Matching a target minimum direct gap within crystals of space group Fm-3m

Which of these 11 crystals of space group Fm-3m reaches a minimum direct gap of 2.77 eV (within 0.20 eV)? We check one candidate after another with MS2 calculations in GPAW. Before these calculations, all structures were relaxed with PBEsol.

The table below gives the mean atomic mass of each candidate, which is known beforehand.

<table>
<tr><th>candidate</th><th>mean atomic mass (u)</th></tr>
<tr><td>Ba2TiPbO6</td><td>62.6</td></tr>
<tr><td>K3Bi</td><td>81.6</td></tr>
<tr><td>Cs2CdPbF6</td><td>69.9</td></tr>
<tr><td>K2TiCl6</td><td>37.6</td></tr>
<tr><td>KNa2AlF6</td><td>22.6</td></tr>
<tr><td>Cs2CdPbBr6</td><td>106.5</td></tr>
<tr><td>Cs2CdPbCl6</td><td>79.8</td></tr>
<tr><td>Sr2AlSbO6</td><td>42.0</td></tr>
<tr><td>Cs2CdPbI6</td><td>134.7</td></tr>
<tr><td>Cs3Bi</td><td>151.9</td></tr>
<tr><td>Cs2SiF6</td><td>45.3</td></tr>
</table>

To choose among the candidates, we lean on earlier results for crystals of space group Fm-3m. In those, a higher mean atomic mass mostly came with a smaller minimum direct gap.

1. The first candidate, KNa2AlF6, gives 5.69 eV.
2. To bring the value down, we choose a crystal with a higher mean atomic mass, namely Cs2CdPbCl6 (79.8 u). The result is 3.56 eV.
3. From the last two results, a straight line suggests a mean atomic mass of about 101.0 u. Among the remaining crystals, Cs2CdPbBr6 with 106.5 u is closest. It gives 2.84 eV.

This crystal meets the target of 2.77 eV within the tolerance, and the search ends.